### Pd8SiGe3 (Pmm2): setting the lattice parameter c by way of the pressure

Here the task is to find which pressure gives Pd8SiGe3 (Pmm2) a lattice parameter c of 7.219 Å, within 0.002 Å, and MACE-MPA-0 calculations in MACE do the work. Keep in mind, though, that runs are possible at 0, 4, 8 and 16 GPa and nowhere in between.

Our opening run at 0 GPa yields 7.229 Å. What we have so far is too high. Physics helps here: pressure usually shortens the lattice parameters. Following that, the next setting is 4 GPa, and it gives 7.220 Å. So we have hit the target of 7.219 Å within the tolerance, and it took two runs in total.